Searching crystals that contain hydrogen for a wanted density

The target was a density of 5.1 g/cm³, within 0.2 g/cm³. The candidates were 14 crystals that contain hydrogen. I calculated one at a time, with PBEsol in the unnamed plane-wave code. The table lists the mean atomic mass of each candidate. These values were known beforehand.

| candidate | structure | mean atomic mass (u) |
|---|---|---|
| GaHO2 | Pmn2_1 | 25.68 |
| ZrH | P4_2/mmc | 46.12 |
| MgTeH2O5 | C2/c | 25.99 |
| Li2H6SeSO10 | P1 | 14.55 |
| SrGaGeH | P3m1 | 57.75 |
| Li4AsH | I4_1/a | 17.28 |
| SrH2 | fluorite | 29.88 |
| Na2HIO | Pnma | 37.98 |
| CsCuH2O2 | C2 | 38.41 |
| KH | rock salt | 20.05 |
| Na2H3 | R-3c | 9.80 |
| La2YH6F3 | R-3m | 35.81 |
| KH2N | I-4 | 13.78 |
| Ba4AlGa3Si4H4 | P3m1 | 56.37 |

I chose by mean atomic mass. In earlier results for crystals that contain hydrogen, crystals with a higher mean atomic mass mostly have a higher density.

Ba4AlGa3Si4H4 came first, with a result of 4.7 g/cm³. The result was below the target. So I went to a higher mean atomic mass and chose SrGaGeH (57.75 u). That gave 5.2 g/cm³. This one fits, so I stopped here.